**Selection of crystals of space group Pca2_1 by bulk modulus**

Among 8 crystals of space group Pca2_1, one with a bulk modulus of 50.89 GPa, within 5.00 GPa, was sought. Candidates were calculated one after another with PET-OMat-S, using UPET 0.3.1.

Values of volume per atom from earlier calculations were available for all candidates and are given below.

```json
[
  {"candidate": "Al2SbAs", "volume per atom (Å³)": 26.64},
  {"candidate": "HfS2", "volume per atom (Å³)": 19.87},
  {"candidate": "MnPBr", "volume per atom (Å³)": 16.66},
  {"candidate": "ZrO2", "volume per atom (Å³)": 11.60},
  {"candidate": "NiBiP", "volume per atom (Å³)": 18.52},
  {"candidate": "HfSe2", "volume per atom (Å³)": 23.18},
  {"candidate": "MgZnSe2", "volume per atom (Å³)": 25.27},
  {"candidate": "HfO2", "volume per atom (Å³)": 11.25}
]
```

Earlier results for crystals of space group Pca2_1 showed that those with a larger volume per atom mostly had a lower bulk modulus, and this guided the choice of candidates.

For the first candidate, MnPBr, the result was 81.75 GPa. The value lay above the target, so HfS2, with a larger volume per atom (19.87 Å³), followed. It gave 98.25 GPa. Against expectation, HfS2 moved the result away from the target, showing that the volume per atom did not settle the matter. A candidate with a larger volume per atom was needed because the result was too high. MgZnSe2, with 25.27 Å³, gave 49.29 GPa. The search ended here, since this was the crystal that had been sought.